Among 15 crystals that contain indium, one is sought whose bulk modulus equals 52 GPa to within 5 GPa. Candidates are calculated in turn with PBE, using VASP.

The table below gives, for each candidate, the volume per atom obtained in earlier calculations.

| candidate | volume per atom (Å³) |
|---|---|
| Al2InP3 (Cmc2_1) | 22.49 |
| Al2GaInSb4 (P-4m2) | 31.63 |
| Al2In2AsP3 (Pmm2) | 24.12 |
| Ga3InSb4 (Pm) | 31.59 |
| AlInPd (half-Heusler) | 20.09 |
| Sc3In2N5 (I4/mmm) | 12.16 |
| InTe (NiAs type) | 31.45 |
| ScInSe3 (P6_3/mmc) | 27.45 |
| Y2ScInN4 (C2/m) | 13.51 |
| AlInP2 (P3m1) | 23.49 |
| In5Sb2As2P (R3m) | 31.66 |
| InS (Pnnm) | 26.11 |
| AlIn4As5 (Cm) | 28.41 |
| NbInPb2O6 (Amm2) | 15.12 |
| Al2GaInSb4 (I-42m) | 31.57 |

Among crystals that contain indium, a larger volume per atom has generally gone together with a lower bulk modulus in earlier results, and the search makes use of this. Al2GaInSb4 (P-4m2) is calculated first and gives 45 GPa. A smaller volume per atom is called for, as the last value was too low. For Al2GaInSb4 (I-42m), with a volume per atom of 31.57 Å³, the calculation gives 45 GPa. This is too low, so a crystal with a smaller volume per atom is taken next: AlIn4As5, whose volume per atom is 28.41 Å³. It gives 53 GPa. Since this result is within the tolerance, the crystal in question is the one looked for.